Here the aim is to find, among 9 crystals of space group R3, one with a density of states near the Fermi level of 1.329 states/eV per atom, within 0.030 states/eV per atom. The calculations use PBEsol in FLEUR MaX-R8.1 and cover one candidate at a time. These calculations start from structures relaxed with r2SCAN. The following table gives the mean atomic mass of every candidate. This property is known in advance.

\begin{tabular}{lr}
\hline
candidate & mean atomic mass (u) \\
\hline
Al3Pd4Ge & 72.4 \\
Ta3Nb3AlPt & 130.5 \\
Al3Pd4Pb & 89.2 \\
Ni3PtSi4 & 60.4 \\
Si7Ge & 33.7 \\
Co3PtSi4 & 60.5 \\
Pd3PtSi4 & 78.3 \\
TiW & 115.9 \\
Co3PdSi4 & 49.4 \\
\hline
\end{tabular}

Earlier results for crystals of space group R3 show that those with a higher mean atomic mass mostly have a higher density of states near the Fermi level. This guides the choice. Ni3PtSi4 is the first candidate. Its density of states near the Fermi level is 0.385 states/eV per atom. The result is too low. The next candidate is Ta3Nb3AlPt, with a higher mean atomic mass of 130.5 u. It gives 1.344 states/eV per atom. So this crystal meets the target of 1.329 states/eV per atom. The search stops.